I want to find, among 11 crystals of three elements, one with an effective electron mass of 0.821 mₑ within 0.030 mₑ. Each candidate is calculated separately with WC in SIESTA 5.4.2. I start from the minimum direct gaps found in earlier calculations, listed here for each candidate.

```
candidate                  minimum direct gap (eV)
Zr3Si3N8 (Pm)                                 1.85
Zn3CdTe4 (Cm)                                 1.01
Ge3N2O3 (Cmc2_1)                              0.84
Al3GaSe6 (R3)                                 0.75
CaSnO3 (cubic perovskite)                     2.09
HfTiO4 (P2_1/c)                               2.12
K4LiF5 (R-3m)                                 6.19
ZrRuTe (half-Heusler)                         1.15
Sc2GaN3 (I4/mmm)                              0.40
RbAgO (I4/mmm)                                1.44
Li4AsH (I4_1/a)                               1.34
```

In earlier results for crystals of three elements, the effective electron mass is mostly larger when the minimum direct gap is larger. This tells me which candidate to try.

1. I start with Al3GaSe6, whose effective electron mass comes out as 0.070 mₑ.
2. Too low. I move to a larger minimum direct gap and choose HfTiO4 (2.12 eV), which gives 0.949 mₑ.
3. A straight line through the last two results puts the target at a minimum direct gap of about 1.92 eV. Of the crystals left, Zr3Si3N8 comes nearest (1.85 eV), and it gives 0.826 mₑ.

This crystal meets the requirement, and the search ends.